Among 12 crystals of space group P4/mbm, we look for a minimum optical phonon frequency of 32.0 cm⁻¹, within 3.0 cm⁻¹. Calculations with PET-OMat-S in UPET handle one candidate at a time. Earlier calculations already give the bulk modulus of each candidate. The table below lists them.

```
candidate,bulk modulus (GPa)
Sc2Pd2Pb,92.61
Ti2CrB2,215.29
NaScI2N2,27.50
Hf3Ga2,122.33
Hf2TaSi2,166.07
CaY2Ge2,61.68
Ga3Ge2,51.31
TiTa2Si2,187.00
Lu2AgGe2,82.92
Y2AgGe2,79.16
Ti2PtSi2,162.14
Zr2TaSi2,153.01
```

In earlier results for crystals of space group P4/mbm, those with a higher bulk modulus mostly had a higher minimum optical phonon frequency. This rule shapes which candidate comes next.

The first candidate is Hf2TaSi2. Its minimum optical phonon frequency comes out at 89.6 cm⁻¹. The result is too high. The next pick is Lu2AgGe2, with a lower bulk modulus of 82.92 GPa. It returns 32.5 cm⁻¹. This crystal is the one the search was looking for.